Using PBEsol in VASP, we look for the strain along [001] under uniaxial stress at which the volume per atom of CuAg5Sn2 (Pm) equals 17.52 Å³ to within 0.01 Å³. Keep in mind that calculations are available only at -1, -0.5, 0, +0.5 and +1 %, so the answer has to be one of these settings.

The calculation at 0 % comes out at 17.48 Å³. So far the result is too low. Recall that stretching a crystal usually gives it more volume. Following that, we try +0.5 % next and obtain 17.50 Å³. A linear estimate from the last two points puts the target near +1.00 %. We take the closest setting, +1 %, and obtain 17.53 Å³. This meets the target of 17.52 Å³ within the tolerance, so no further runs are needed.

All runs discussed so far are collected below in the order in which they were made.

| strain (%) | volume per atom (Å³) |
|---|---|
| 0 | 17.48 |
| 0.5 | 17.50 |
| 1 | 17.53 |